Reaching a target volume per atom in PdPtSi2 (Pmn2_1) by varying the biaxial strain in the (001) plane

The task is to find the biaxial strain in the (001) plane that brings the volume per atom of PdPtSi2 (Pmn2_1) to 15.13 Å³, within 0.02 Å³. Each run is a SevenNet-0 calculation in SevenNet 0.13.0. Only the settings -3, -2, -1 and 0 % are open to us.

The starting point is 0 %. There the value is 15.24 Å³.

So far the value is too high. We know that stretching a crystal usually gives it more volume. The search therefore moves to -1 %. The result is 15.13 Å³.

At -1 % the result is 15.13 Å³, close enough to 15.13 Å³. We stop here, after two runs.